Picking a crystal by its density from crystals that contain iron

Which of 16 crystals that contain iron has a density of 6.6 g/cm³, within 0.2 g/cm³? The density is calculated with r2SCAN+rVV10 in VASP 6.6.1, one candidate at a time. The mean atomic mass of each candidate is already known:

| candidate | structure | mean atomic mass (u) |
|---|---|---|
| FeCoSe2 | P-4m2 | 68.2 |
| V2FeW | Heusler | 85.4 |
| SrFeO2 | P4/mmm | 43.9 |
| Lu2Al3Fe | R-3m | 81.1 |
| FePd | CsCl type | 81.1 |
| Fe4N | Pm-3m | 47.5 |
| FeNi3 | Cu3Au type | 58.0 |
| FeBr2 | CdI2 type | 71.9 |
| Y2Al3Fe | R-3m | 52.4 |
| FeCl2 | C2/m | 42.2 |
| LaFeGe3 | I4mm | 82.5 |
| Ba2NbFeO6 | P4/mmm | 51.9 |
| BiFeO3 | R3c | 62.6 |
| FeI2 | CdI2 type | 103.2 |
| FePSe3 | R-3 | 64.7 |
| FeS | rock salt | 44.0 |

Guide for the choice: in earlier results for crystals that contain iron, the density was mostly higher where the mean atomic mass was higher.

The calculation for FeNi3, the first candidate, yields 9.0 g/cm³. The value exceeds the target, so the next candidate has a lower mean atomic mass. FeCl2, at 42.2 u, gives 3.3 g/cm³. A straight line through the last two results gives a target mean atomic mass of about 51.3 u. Ba2NbFeO6, at 51.9 u, is the closest one left and yields 6.5 g/cm³. This crystal matches the target value 6.6 g/cm³, so the search stops after three runs.